Which of 10 crystals of space group R-3m had an effective electron mass of 0.37 mₑ, within 0.01 mₑ? To find out, we calculated the effective electron mass of one candidate at a time, using rev-vdW-DF2 in CP2K 2026.2.

The following table shows the band gap for each candidate, taken from earlier calculations.

\begin{tabular}{lr}
\hline
candidate & band gap (eV) \\
\hline
SrCaCl4 & 4.95 \\
Mg3ZnSe4 & 0.68 \\
Cs4HgP2 & 0.60 \\
Rb4HgP2 & 0.62 \\
SrCaBr4 & 3.78 \\
ScAlN2 & 0.77 \\
AlIn3N4 & 0.51 \\
Pb8Te4SeS3 & 0.53 \\
Na4HgP2 & 0.84 \\
K4HgP2 & 0.88 \\
\hline
\end{tabular}

We used a trend seen in earlier results for crystals of space group R-3m: those with a larger band gap mostly had a larger effective electron mass. This guided which candidate we picked.

1. Our first calculation was for AlIn3N4, which gave 0.10 mₑ.
2. Since the value was too low, the next candidate needed a larger band gap. We took SrCaCl4 (4.95 eV), which gave 0.37 mₑ.

This crystal met the target of 0.37 mₑ within the tolerance, so we stopped.